Matching a desired formation energy within crystals that contain gallium

This search goes through 10 crystals that contain gallium to find a formation energy of -1.670 eV/atom within 0.070 eV/atom. The calculations use SevenNet-l3i5 in SevenNet, one candidate at a time. For all candidates, the mean atomic mass is known in advance, as listed below.

| candidate | structure | mean atomic mass (u) |
|---|---|---|
| Ga2InAs3 | Cm | 80 |
| Ga2In3AsP4 | R3m | 68 |
| Ga2S3 | R-3c | 47 |
| LaAl2Ga2 | P-3m1 | 66 |
| YSc6GaN8 | Pm | 34 |
| MgGaInO4 | R3m | 39 |
| GaIn2Te2Se | P3m1 | 106 |
| NbGa2W5 | P-4m2 | 144 |
| Zn4GaCuO6 | P2/m | 41 |
| AlGaO3 | R-3c | 29 |

Earlier results are available for crystals that contain gallium. They show that the formation energy mostly rises with the mean atomic mass, so a higher mean atomic mass points to a higher formation energy. This guides the selection.

Candidate 1 is LaAl2Ga2. Its formation energy is -0.376 eV/atom.

Too high a result calls for a lower mean atomic mass. The candidate AlGaO3, at 29 u, gives -2.328 eV/atom.

The last two results, joined by a straight line, point to a mean atomic mass of about 41 u. Zn4GaCuO6 is nearest among those left (41 u) and gives -1.179 eV/atom.

A linear estimate from the last two results places the target near a mean atomic mass of 36 u. The closest remaining candidate is YSc6GaN8, at 34 u, which gives -1.646 eV/atom.

This value is within the tolerance. The search ends with this crystal, after four runs.